# Finding the pressure that gives RbNbF3 (cubic perovskite) its target change in volume per atom

This memo tracks a search: for RbNbF3 (cubic perovskite), what pressure brings the change in volume per atom to -9.1 % within 0.5 %? Each run uses PBE in VASP. The settings available for runs are 4, 8, 12 and 16 GPa, and only those.

The first run, at 12 GPa, gives -11.9 %. This falls short of the target, but from one run the direction is unclear. A run at 4 GPa gives -5.0 %. A linear estimate from the last two points puts the target near 8.8 GPa, so we run the closest setting, 8 GPa, and get -8.8 %. Good enough: it is inside the tolerance band around -9.1 %, so no further runs are needed.